The question here is at which strain along [0001] under uniaxial stress the uniaxial stress of RbLaS2 (R-3m) reaches 0.8 GPa, within 0.1 GPa. We answer it with PBE+D3(BJ) calculations in CP2K 2026.2. The available settings are limited to -1.6, -0.8, +0.8 and +1.6 %.

The first run, at -1.6 %, gives -0.8 GPa.

Our current value is too low, and more stretching needs more tensile stress. The search therefore moves to +0.8 %, which gives 0.4 GPa.

A linear estimate from the last two runs points to about +1.60 %. The nearest setting we can use is +1.6 %, and it gives 0.8 GPa.

The result falls within the tolerance, so the search is finished after three runs.